Calculations with PBE in VASP are used to find the biaxial strain in the (001) plane at which the volume per atom of Na4AsBr (I4/mmm) comes to 27.466 Å³, within 0.080 Å³. The available runs cover -3, -2, -1 and 0 % and nothing in between.

The first run, at 0 %, gives 29.004 Å³. The value so far is too high. Since stretching a crystal usually gives it more volume, the next setting to try is -2 %, which gives 27.974 Å³. A linear estimate from the last two results points to about -3.0 %. We run the nearest available setting, -3 %, and get 27.483 Å³. With the target reached within the tolerance, no further runs are needed. In total the search took three runs.